We want to find the pressure at which TiAlIrRu (P4mm) has a density of 11.33 g/cm³, with a tolerance of 0.02 g/cm³. To do this, we run PBEsol calculations in GPAW 26.7.0 at several settings. The calculations can only be run at the following settings: 0, 3, 6 and 9 GPa.

At 0 GPa, the starting point, the calculation yields 11.05 g/cm³. The result so far is too low. Since pressure raises the density, the next setting should lie on the side that corrects this, so we ran 6 GPa, which gave 11.32 g/cm³. The result at 6 GPa, 11.32 g/cm³, is within the tolerance, so we stop here.